**Finding the biaxial strain in the (010) plane at which WMo (Ama2) reaches a given density**

To find the biaxial strain in the (010) plane that gives WMo (Ama2) a density of 13.82 g/cm³ within 0.02 g/cm³, I ran EAM calculations in LAMMPS 22 Jul 2025. The setup allows runs at -0.8, 0, +0.8 and +1.6 % and at no other settings.

At 0 %, the first run gives 14.04 g/cm³. The value so far is too high. Since stretching a crystal usually lowers its density, the next run was +1.6 %, which gave 13.81 g/cm³. That is within the tolerance of the target, so the search ends here. By interpolation, the exact target of 13.82 g/cm³ lies at about +1.530 %.